# Finding the share of Ru replaced by Fe at which Ti4NiRu5 (P4/mmm) reaches a target density of states near the Fermi level

The task is to find the share of Ru replaced by Fe at which Ti4NiRu5 (P4/mmm) has a density of states near the Fermi level of 0.75 states/eV per atom, to within 0.01 states/eV per atom. Calculations with PBE, performed in VASP, provide the answer. Structural relaxation was carried out beforehand, with PBEsol. Each run must use one of the following settings: 0, 5, 10 and 20 %.

The run at 20 % serves as a starting point and gives 0.64 states/eV per atom. An extreme setting was tried first. Its result falls short of the target, which leaves settings on one side only. Next: 5 %, with 0.71 states/eV per atom.

The direction is correct, yet the step was too small. We proceed to 0 % and obtain 0.74 states/eV per atom. This agrees with the target of 0.75 states/eV per atom within the tolerance, which concludes the search after three runs.